### Control of density in TiB2 (P6/mmm) by share of Ti replaced by V

In this example, runs with LDA in VASP are made at different settings of share of Ti replaced by V until the density of TiB2 (P6/mmm) lies within 0.1 g/cm³ of 5.3 g/cm³. The admissible settings are 0, 33.3, 66.7 and 100 %, and no values between them are computed.

A first calculation at 0 % gives 4.7 g/cm³.

Since the first run sat at the end of the available range and fell short of the target, the remaining candidates all lie on one side. 33.3 % is taken next and yields 4.9 g/cm³.

From a linear estimate based on the last two runs, the target should be reached at roughly 100 %. The nearest available setting is 100 %, so the next run is made there. It gives 5.3 g/cm³.

This is within the tolerance, so the search ends.

All runs described above are collected in the following table in the order of execution.

| share replaced (%) | density (g/cm³) |
|---|---|
| 0 | 4.7 |
| 33.3 | 4.9 |
| 100 | 5.3 |